Search over pressure for the lattice parameter a of NaCoO2 (R-3m)

The aim is the pressure at which NaCoO2 (R-3m) has a lattice parameter a of 2.855 Å, within 0.002 Å. Runs with PBEsol in VASP 6.6.1 are used to find it. Runs are available only at 0, 2.5, 5, 7.5 and 10 GPa.

At 5 GPa, the first result is 2.867 Å. So far the value was too high. The next setting, 7.5 GPa, lies on the side indicated by the fact that pressure usually shortens the lattice parameters. Its result was 2.856 Å. This lies within the tolerance of the target, so the search ends.